The goal is an electron affinity of 3.517 eV, to within 0.030 eV, among 8 films with (100) faces. Candidates are calculated one after another with HSE06@PBE in GPAW 26.7.0. Geometries come from an earlier relaxation with PBEsol.

Table: band gap of each candidate, from earlier calculations.

```
candidate      crystal structure    film  band gap (eV)
AlIn2As3(100)              I-4m2   8.4 Å            1.6
BaHCl(100)                P4/nmm   6.5 Å            4.2
AlGaO3(100)                 C2/m  17.7 Å            5.0
HfO2(100)                 rutile   9.6 Å            6.1
MgSiO3(100)                 C2/m  10.3 Å            5.0
Al4GaP5(100)                Imm2   3.9 Å            2.9
ZnSiN2(100)               Pna2_1  10.5 Å            3.5
Al5As4P(100)                 I-4   8.9 Å            0.4
```

Earlier results for films with (100) faces show that those with a larger band gap mostly have a smaller electron affinity. This guides the choice of candidates.

We start with MgSiO3(100) and obtain 2.876 eV. Since that is too low, ZnSiN2(100), with a smaller band gap of 3.5 eV, is next. Result: 3.077 eV. The value falls short of the target, so the next candidate has a smaller band gap. Al4GaP5(100), at 2.9 eV, gives 3.507 eV. This crystal is the one sought, and the search ends here.